Finding the biaxial strain in the (001) plane that gives VZn3 (Cu3Au type) a chosen maximum zone-centre phonon frequency without LO shift

Our question concerns VZn3 (Cu3Au type): which biaxial strain in the (001) plane yields a maximum zone-centre phonon frequency without LO shift of 221.10 cm⁻¹ within 1.00 cm⁻¹? We proceed by running SevenNet-0 calculations in SevenNet. Since calculations could be done at -4.5, -3, -1.5 and 0 % only, the question must be answered among these values.

The first run, at 0 %, gives 215.40 cm⁻¹.
The first run used a setting at the end of the available range, and its result was too low. Only settings on one side therefore remain, and the next to try is -1.5 %, which gives 221.09 cm⁻¹.
This is within the tolerance, so the search ends here.